The mean nearest-neighbour distance of WMo2 (P-3m1) as a function of the thickness of a film with (11-20) faces

At which thickness of a film with (11-20) faces does the mean nearest-neighbour distance of WMo2 (P-3m1) come to 2.686 Å, within 0.001 Å? This question is answered here with EAM calculations in LAMMPS 22 Jul 2025. Only the settings 4.5, 6.7, 9 and 11.2 Å were available for the runs.

The first run, at 6.7 Å, gives 2.707 Å. Since the value is too high and a single run cannot tell which direction to move in, a second run at 11.2 Å was needed, and it gives 2.713 Å. Since the last change moved the value away from the target, I went to the other side instead, to 4.5 Å, where the result is 2.686 Å. This value is sufficiently close to the target, and so no further runs were needed.